**Which of the crystals of space group P3m1 has the wanted formation energy**

Calculations with PBEsol in VASP 6.6.1, done one candidate at a time, were used to find which of 12 crystals of space group P3m1 has a formation energy of 0.1399 eV/atom, within 0.0300 eV/atom. Candidates with their known mean atomic mass:

```
candidate    mean atomic mass (u)
In2Ni2Ag                       91
YScO3                          36
Al2In4Sb3P3                    81
Nb6WAs5C2                      81
V3Mn3SnPb                      80
Ni3PtRu3Ge4                    88
Si2Sn3Pb3                     129
TaNbVC3                        60
Cd5HgS6                        80
ZrTa5Ge3C3                    104
ZnSnAsP                        72
AlCuRh                         64
```

Earlier results for crystals of space group P3m1 show that those with a higher mean atomic mass mostly have a higher formation energy. That guides the choice here. First candidate: TaNbVC3, with a formation energy of −0.5814 eV/atom. Too low, so next a crystal with a higher mean atomic mass: V3Mn3SnPb (80 u), which gives 0.1201 eV/atom. This crystal meets the target within the tolerance. Total: two runs.